Which of the crystals of space group P1 that contain phosphorus has the desired band gap

Which of 11 crystals of space group P1 that contain phosphorus has a band gap of 1.27 eV, within 0.06 eV? To answer this, PBE calculations are run in VASP on one candidate after another.

The known values of the mean atomic mass for the candidates are collected in the following table.

| candidate | mean atomic mass (u) |
|---|---|
| In5AsP3N | 75.60 |
| RbKIn2B2P4H2O18 | 26.32 |
| Al5Sb3AsP | 60.61 |
| Al2In2As3P | 67.42 |
| Ga4Sb2AsP | 78.54 |
| Al3In3AsP5 | 54.60 |
| AlGa2In3AsP5 | 61.72 |
| Pd4BiAs2PBr4 | 94.59 |
| Al2Ga8Sb6AsP3 | 75.51 |
| MgZnSi2P3N | 31.60 |
| AlGaBiP | 84.16 |

Earlier results suggest a useful rule for crystals of space group P1 that contain phosphorus: where the mean atomic mass is higher, the band gap is mostly smaller. The search followed this rule in choosing candidates.

Starting with Ga4Sb2AsP, the calculated band gap is 0.00 eV. Since the result lies below the target, the next candidate should have a lower mean atomic mass. This is Al5Sb3AsP, with 60.61 u, and its calculation gives 1.23 eV. This crystal is therefore the one that was sought, found after two runs.